# Search over share of Te replaced by Se for a given lattice parameter a of Cd5Te4S (R3m)

The question addressed here is at which share of Te replaced by Se the lattice parameter a of Cd5Te4S (R3m) comes to 7.54 Å, allowing a deviation of 0.02 Å. Calculations with r2SCAN, run in VASP, are used to answer it. Because runs are possible only at 0, 25, 62.5, 75 and 100 %, any setting outside this list lies beyond what the data set can address.

The first run, at 25 %, gives 7.75 Å.
The value is above the target. Since one run alone does not tell in which direction to go, a second one follows at 0 %, giving 7.86 Å.
From a straight line through the previous two points, the target should lie at about 73 %. The run at 75 %, the closest setting available, returns 7.54 Å.
The run at 75 % gives 7.54 Å, which meets the target of 7.54 Å. In all, three runs were needed.